## On the biaxial strain in the (0001) plane required for a given volume per atom of Ti2Ga (P6_3/mmc)

Calculations with PBEsol, performed in VASP 6.6.1, are used to determine the biaxial strain in the (0001) plane at which Ti2Ga (P6_3/mmc) attains a volume per atom of 14.55 Å³, to within 0.05 Å³. The set of settings at which calculations were possible is limited to -4.5, -3, -1.5 and 0 %.

The search begins at 0 %, where the value obtained is 15.54 Å³. The value obtained so far is too high. Since stretching a crystal usually gives it more volume, the next run uses −3 %, which gives 14.88 Å³. The last two results, joined by a straight line, indicate a setting of about −4.5 %. The next run uses the closest available value, −4.5 %, and gives 14.55 Å³. Since this agrees with the target of 14.55 Å³ to within the tolerance, the search concludes after three runs.

The following table gathers the runs described in this section, listed in the order in which they were performed.

| strain (%) | volume per atom (Å³) |
|---|---|
| 0 | 15.54 |
| −3 | 14.88 |
| −4.5 | 14.55 |